Target: a minimum direct gap of 2.70 eV, tolerance 0.09 eV, among 8 crystals that contain magnesium. The calculations use PBEsol+U in SIESTA 5.4.2 and treat one candidate at a time. Structure relaxation precedes these calculations and uses PBEsol. The mean atomic mass of every candidate is already known:

```
candidate         structure  mean atomic mass (u)
MgTiS3                  R-3                  33.7
MgTi2O5                Cmcm                  25.0
Mg2TaAlO6             Fm-3m                  35.3
MgTiSe3                 R-3                  61.8
Mg2SeSO8               Amm2                  24.0
MgCr2O4            I4_1/amd                  27.5
Mg2HfTiO6            P4/mmm                  37.1
KMgF3      cubic perovskite                  24.1
```

The choice follows a trend seen in earlier results for crystals that contain magnesium. Those with a higher mean atomic mass mostly have a smaller minimum direct gap.

1. The first candidate is MgTiS3, with a minimum direct gap of 1.54 eV.
2. That is too low, so the next candidate has a lower mean atomic mass: MgCr2O4, at 27.5 u. It gives 2.60 eV.
3. A straight line through the last two results puts the target at a mean atomic mass of about 26.9 u. Of the remaining candidates, MgTi2O5 comes closest (25.0 u) and gives 3.37 eV.

The search ends without a match. The results so far and the search rule place the wanted crystal at a mean atomic mass between 25.0 u and 27.5 u, but no untried candidate falls in that range. The closest result is that of MgCr2O4, at 2.60 eV.